# Tuning the mean nearest-neighbour distance of TiO2 (Pbca) by biaxial strain in the (001) plane

The question is which biaxial strain in the (001) plane gives TiO2 (Pbca) a mean nearest-neighbour distance of 1.9270 Å, allowing a deviation of 0.0009 Å. I answer it with LAMMPS 22 Jul 2025, at the rigid-ion Morse level. For this question I am restricted to runs at -1.2, 0, +1.2 and +2.4 %.

At 0 % the result is 1.9157 Å.

Because stretching a crystal usually moves its atoms apart, a value that is too low tells me which side to search. I choose +2.4 % and obtain 1.9271 Å. This is within the tolerance, so I stop here.